The target is a pressure of −0.54 GPa for WSe2 (P6_3/mmc), to within 0.04 GPa. Runs with PBEsol in the unnamed plane-wave code at different values of the uniaxial strain along z are used to locate it. We were able to run the calculations at +0.6, +1.2, +1.8, +2.4 and +3 %, and at no other settings.

The initial setting is +3 %, and it gives −1.12 GPa.
With the value too low, the choice of the next setting follows from the fact that stretching a crystal lowers the pressure in it. Accordingly, +1.8 % is tried next, and it yields −0.74 GPa.
A straight line through the last two runs reaches the target at about +1.17 %. The nearest available setting is +1.2 %, which gives −0.54 GPa.
Since this matches the target of −0.54 GPa within the tolerance, no further runs are needed.

For reference, every run from the preceding steps is collected here in chronological order.

<table>
<tr><th>strain (%)</th><th>pressure (GPa)</th></tr>
<tr><td>3</td><td>−1.12</td></tr>
<tr><td>1.8</td><td>−0.74</td></tr>
<tr><td>1.2</td><td>−0.54</td></tr>
</table>